Picking a crystal by its formation energy from crystals that contain tantalum

Here we have 11 crystals that contain tantalum, and we look for one with a formation energy of -2.800 eV/atom, within 0.100 eV/atom. The formation energy is calculated for one candidate at a time with r2SCAN+rVV10 in the unnamed code. Here is the mean atomic mass of each candidate, which is already known:

```
candidate               mean atomic mass (u)
Li2TaNbO6 (C2/c)                        38.4
YTaO4 (P2_1)                            55.6
Ba2TaBiO6 (P4/mmm)                      76.1
TaRe (Cmmm)                            183.6
TaSn2BiO6 (Pmm2)                        72.3
Ta2NiP3F3 (Cm)                          63.4
LaLuTa2S8 (Cm)                          77.7
Ta2Ni3 (P4/nmm)                        107.6
Sc2TaBiO8 (I-4)                         50.7
Ca4TaNbAl2O12 (I4/mmm)                  34.0
TiTaNbRu3 (P4mm)                       104.2
```

Earlier results for crystals that contain tantalum show that those with a higher mean atomic mass mostly have a higher formation energy. We use this to guide our choice.

We start with LaLuTa2S8. Its formation energy comes out as -1.552 eV/atom.

The value is above the target. We move to a lower mean atomic mass and pick Ca4TaNbAl2O12, with 34.0 u, which gives -3.291 eV/atom.

If we draw a straight line through the last two results, the target falls at a mean atomic mass of about 46.3 u. The closest remaining candidate is Sc2TaBiO8 (50.7 u), which gives -2.827 eV/atom.

This crystal meets the target of -2.800 eV/atom, so no more candidates need to be checked. In total the search took three runs.